Here we search for the strain along [100] under uniaxial stress that brings the uniaxial stress of GaAlN2 (Pmn2_1) to 3.07 GPa, to within 0.70 GPa. Each trial is a calculation with PBE in VASP. Only -2.4, -1.2, +1.2 and +2.4 % are available as settings for the runs, and any answer must be chosen from among them.

To get started, we calculate at +2.4 % and obtain 6.82 GPa. With a value that is too high, we can use what physics tells us to pick the next setting. In this case more stretching needs more tensile stress, which points toward −1.2 %, and that setting gives −3.68 GPa.

If we draw a straight line through the two most recent results, it meets the target near +1.1 %. We therefore run at +1.2 %, the closest available setting, and get 3.50 GPa. That result is close enough to the target, 3.07 GPa, and the search ends after three runs.